Which of these 10 films with (11-20) faces that contain sulfur has an electron affinity of 4.10 eV, within 0.08 eV? We find out by calculating electron affinity for one candidate after another with HSE06 in VASP. Before any of this, the crystal structures were relaxed using PBEsol. The table below collects the band gap of the candidates, as found in earlier calculations.

| candidate | crystal structure | film | band gap (eV) |
|---|---|---|---|
| Ge2TeS(11-20) | R3m | 6.0 Å | 0.862 |
| KGdS2(11-20) | R-3m | 6.1 Å | 2.499 |
| Hg2SeS(11-20) | P3m1 | 8.5 Å | 1.671 |
| Mg5SeS4(11-20) | R3m | 8.1 Å | 4.050 |
| InTlS2(11-20) | R-3m | 7.7 Å | 1.751 |
| Zn7Al7As2P5S7(11-20) | – | 13 Å, As at the surface | 2.535 |
| Ge4SnTe4S(11-20) | R3m | 8.4 Å | 1.086 |
| RbLaS2(11-20) | R-3m | 8.5 Å | 3.476 |
| CdHgTeS(11-20) | P3m1 | 6.6 Å | 2.156 |
| CdPb3S4(11-20) | R-3m | 8.2 Å | 2.202 |

For films with (11-20) faces that contain sulfur, a larger band gap has mostly gone with a smaller electron affinity in earlier results, so that's a useful guide here. First up is Zn7Al7As2P5S7(11-20): 3.79 eV. Too low. Next is CdPb3S4(11-20), whose band gap is smaller at 2.202 eV, and it gives 3.07 eV. So CdPb3S4(11-20) took us further from the target, even though band gap said otherwise. Band gap is only a rough guide, and the search continues. Since the result is below the target, we pick Ge4SnTe4S(11-20) with its smaller band gap of 1.086 eV. That gives 3.85 eV. Since the result is below the target, we pick Ge2TeS(11-20) with its smaller band gap of 0.862 eV. That gives 4.07 eV. This crystal fits, and the search ends after four runs.